**Which of the crystals of space group P4/mmm has the density we want**

Let's search 13 crystals of space group P4/mmm for one whose density comes to 4.0 g/cm³, within 0.2 g/cm³, calculating one candidate at a time with vdW-DF-cx in SIESTA 5.4.2.

Already known for each candidate is its mean atomic mass, shown below.

\begin{tabular}{lr}
\hline
candidate & mean atomic mass (u) \\
\hline
HgSnTeSe & 131 \\
Ca2TaAlO6 & 38 \\
TiPbSO2 & 64 \\
Ba3ZrSn2O9 & 59 \\
TaNbC2 & 74 \\
SrCaSn2O6 & 46 \\
SrCaTa2O6 & 59 \\
CoNi & 59 \\
Co3Ni & 59 \\
AgBiTe2 & 143 \\
TiAl & 37 \\
AlAuO2 & 64 \\
Ag2BrCl & 83 \\
\hline
\end{tabular}

We can lean on earlier results here. For crystals of space group P4/mmm, a higher mean atomic mass mostly comes with a higher density.

1. Our first calculation is for AgBiTe2, which comes to 8.1 g/cm³.
2. The result exceeds the target, and the search turns to a lower mean atomic mass. The choice is Ag2BrCl, at 83 u, which yields 6.1 g/cm³.
3. That is too high, so a crystal with a lower mean atomic mass comes next: SrCaSn2O6, with a mean atomic mass of 46 u. It gives 5.6 g/cm³.
4. The value is too high. A crystal with a lower mean atomic mass is taken next, TiAl (37 u), and gives 3.9 g/cm³.

Here we have it: this crystal is the one we wanted.